Calculations with LDA in SIESTA serve to find the share of Cl replaced by Br that brings the formation energy of Mg4AsCl5 (P-62m) to -1.713 eV/atom, to within 0.010 eV/atom. Calculations are available only at 0, 60, 80 and 100 %, so the answer must be chosen from these settings.

A first calculation at 100 % yields -1.508 eV/atom. A value above the target at the extreme first setting leaves only the settings on one side. Of these, 60 % comes next and yields -1.612 eV/atom. A linear estimate from the last two results puts the target at about 21 %, so the run is made at 0 %, the closest setting available, and gives -1.717 eV/atom. At 0 %, the result of -1.717 eV/atom is close enough to -1.713 eV/atom. In total the search took three runs.